Finding the strain along [001] under uniaxial stress at which RuB2 (Pmmn) reaches a target density

Which strain along [001] under uniaxial stress gives RuB2 (Pmmn) a density of 7.72 g/cm³, within 0.01 g/cm³? Runs with PBEsol in the unnamed code are carried out until this is settled. Runs are available at -1, 0, +1 and +2 % and at no other settings.

The run at 0 % serves as a starting point and gives 7.68 g/cm³. It is known that stretching a crystal usually lowers its density. With the present value too low, the search therefore continues with -1 %, and the result is 7.72 g/cm³. This result lies within the tolerance of the target, and the search ends here.